Out of 8 crystals that contain aluminium, which one has a formation energy of -3.131 eV/atom, to within 0.080 eV/atom? I calculated the candidates one by one with MACE-MPA-0 in MACE 0.3.16.

Here is the volume per atom for each candidate, taken from earlier calculations:

\begin{tabular}{lrr}
\hline
candidate & structure & volume per atom (Å³) \\
\hline
Al2Sn2O7 & C2/m & 13.142 \\
Mn5Al2Ga3 & C2/m & 13.601 \\
TiNbAl2Co2Pt2 & Pmmm & 14.184 \\
AlGaSe3 & R-3 & 21.967 \\
Al2In4B2Sb7As & Amm2 & 28.932 \\
ZnAl4Ni & I422 & 15.002 \\
Al2SiO5 & P-1 & 9.516 \\
YAl4GaN6 & C2 & 9.802 \\
\hline
\end{tabular}

For crystals that contain aluminium, earlier results show that those with a larger volume per atom mostly have a higher formation energy. That helps decide which candidate to try next. For the first calculation I took Mn5Al2Ga3. The result is -0.213 eV/atom. That is too high, so the next candidate should have a smaller volume per atom: Al2SiO5, with 9.516 Å³. It gives -3.089 eV/atom. So this is the one, and the search ends after two runs.